The question here is at which strain along [001] under uniaxial stress the mean nearest-neighbour distance of AlCuPt2 (P4/mmm) comes to 2.678 Å, to within 0.001 Å. Calculations with MACE-MPA-0 in MACE are used to find it. For this question, results are available only for 0, +1.2, +2.4 and +3.6 %.

We begin at 0 %, which gives 2.662 Å. We know that stretching a crystal usually moves its atoms apart. With the current value too low, this points to +1.2 % as the next setting, and the run there gives 2.669 Å. A linear estimate from the last two runs points to about +2.7 %. The nearest setting we can use is +2.4 %, and it gives 2.677 Å. That lies close enough to the target of 2.678 Å, and the search is complete after three runs.